The question here was which of the 13 crystals of space group Fm-3m reaches a degree of spin polarisation near the Fermi level of 17 % to within 3 %. I used PBE in GPAW 26.7.0 and calculated the candidates one after the other. The candidates and their known mean atomic mass are given in the following table.

| candidate | mean atomic mass (u) |
|---|---|
| Ba2ZrRuO6 | 56.29 |
| CoCu3 | 62.39 |
| VCrCl2F6 | 28.78 |
| Sr2CoWS6 | 61.04 |
| CoGe2TeO6 | 42.78 |
| Y2AlFeO6 | 35.66 |
| La2MnFeO6 | 48.46 |
| CrMoTe6 | 114.19 |
| Sr2ZrFeO6 | 41.83 |
| Cu3Ru | 72.93 |
| Ba2CoMoO6 | 52.55 |
| TaRuPb2O6 | 79.24 |
| HfCrF6 | 43.06 |

I chose the next candidate based on earlier results for crystals of space group Fm-3m, where a higher mean atomic mass usually comes with a lower degree of spin polarisation near the Fermi level.

For Ba2ZrRuO6, the first candidate, I got a degree of spin polarisation near the Fermi level of 98 %.

This was too high, so I chose a crystal with a higher mean atomic mass next: CrMoTe6, whose mean atomic mass is 114.19 u. It gave 15 %.

This crystal matches the target of 17 % within the tolerance, which ended my search.